# Among films that contain chlorine, a crystal with a given electron affinity

Among 12 films that contain chlorine, the aim is to find one with an electron affinity of 4.6 eV, within 0.2 eV, by calculating the electron affinity with LDA in Quantum ESPRESSO for one candidate after another. The band gap of each candidate is known from earlier calculations and is listed below.

| candidate | crystal structure | film | band gap (eV) |
|---|---|---|---|
| CsLiGeCl6(111) | – | 11 Å, Li at the surface | 1.8 |
| KAuCl4(100) | I4/mcm | 10.6 Å | 1.4 |
| Cs2GeCl6(111) | Fm-3m | 17.1 Å | 2.0 |
| Cs2TeCl6(111) | Fm-3m | 17.4 Å | 2.4 |
| CsICl2(11-20) | R-3m | 15.0 Å | 2.0 |
| YClO(101) | P4/nmm | 13.2 Å | 4.2 |
| RbKCl2(110) | P4/mmm | 9.4 Å | 4.8 |
| PbClF(100) | P4/nmm | 4.0 Å | 3.6 |
| Li5Br2Cl3(11-20) | R-3m | 5.4 Å | 4.1 |
| CsAgGeCl6(111) | – | 11 Å, Ag at the surface | 1.4 |
| K2ICl(11-20) | R-3m | 11.4 Å | 3.6 |
| Zn3Hg3Cl2F10(100) | – | 10 Å, Cl at the surface | 0.4 |

The choice is guided by earlier results for films that contain chlorine: in these, a larger band gap mostly comes with a smaller electron affinity.

1. The search starts with CsLiGeCl6(111), which gives 6.1 eV.
2. That is too high, so a crystal with a larger band gap comes next: Cs2TeCl6(111), whose band gap is 2.4 eV. It gives 3.9 eV.
3. With the result below the target, Cs2GeCl6(111) is chosen for its smaller band gap of 2.0 eV. It gives 4.7 eV.

The crystal thus meets the target within the tolerance, and the search ended.